The target was a minimum direct gap of 0.80 eV for MoSeS (P3m1), within 0.01 eV, reached by varying the biaxial strain in the (0001) plane. The calculations used LDA in SIESTA. Before these calculations, the structures were relaxed with PBE+D3(BJ). Runs were possible only at -0.5, 0, +0.5 and +1 %.

Run 1 was made at -0.5 % and gave 0.83 eV. The search opened at an extreme setting. The value there exceeded the target, so the next run moved inward to 0 %, which yielded 0.76 eV. No setting met the tolerance. The target of 0.80 eV lay between the results for -0.5 % and 0 %, two neighbouring settings, but neither result came within the tolerance. The closest was -0.5 %, at 0.83 eV. A linear interpolation between the two results reached the target at about -0.29 %.